We search 9 crystals of space group Cmmm for a band gap of 0.29 eV, allowing 0.05 eV either way. One candidate at a time, the band gap is calculated with PBEsol in ABINIT 10.8.3. The structures used here come from an earlier relaxation with PBE.

Here is the mean atomic mass of each candidate, known before the search begins.

```json
[
  {"candidate": "HfSiO4", "mean atomic mass (u)": 45},
  {"candidate": "ZrSiO4", "mean atomic mass (u)": 31},
  {"candidate": "YSc6InN8", "mean atomic mass (u)": 37},
  {"candidate": "HfMo", "mean atomic mass (u)": 137},
  {"candidate": "TiSiO4", "mean atomic mass (u)": 23},
  {"candidate": "AlMo", "mean atomic mass (u)": 61},
  {"candidate": "AgMo", "mean atomic mass (u)": 102},
  {"candidate": "Pb4SeS3", "mean atomic mass (u)": 125},
  {"candidate": "TaMo", "mean atomic mass (u)": 138}
]
```

When choosing among crystals of space group Cmmm, it helps that a higher mean atomic mass has mostly gone with a smaller band gap in earlier results for such crystals. We let this guide the search. The first candidate is HfSiO4, and its band gap comes out at 1.78 eV. Too high. The next candidate should have a higher mean atomic mass, so we pick TaMo, with 138 u, and get 0.00 eV. A straight line through the last two results puts the target at a mean atomic mass of about 123 u. Of the candidates left, Pb4SeS3 comes nearest (125 u), and it gives 0.32 eV. This is the crystal we were looking for.